To find which of 12 crystals of space group Cm has an effective electron mass within 0.010 mₑ of 0.442 mₑ, I calculated the candidates in turn with PBE, using VASP 6.6.1. Earlier calculations give the band gap for each candidate, as follows:

| candidate | band gap (eV) |
|---|---|
| Mg4ZnHg3Te6Se2 | 0.6 |
| Cd3HgSe2S2 | 0.3 |
| MgCdSn3Se5 | 0.4 |
| Y2AlInN4 | 1.4 |
| Mg2HgO3 | 0.6 |
| Lu2HfSiO7 | 4.4 |
| Ga5AsP4 | 1.2 |
| Mg3In2SiO8 | 2.2 |
| AlGa4N5 | 2.0 |
| Al8GaInAs10 | 1.2 |
| Al2InSb2As | 0.4 |
| Zn4TeS3 | 0.8 |

From what we already know about crystals of space group Cm, a larger effective electron mass usually comes with a larger band gap. That guided the next pick. I started with Al2InSb2As, whose effective electron mass came out at 0.044 mₑ. As the last result was too low, the search moved to a larger band gap and took Lu2HfSiO7 (4.4 eV), giving 0.446 mₑ. So this is the crystal I was looking for, and I stopped after two runs.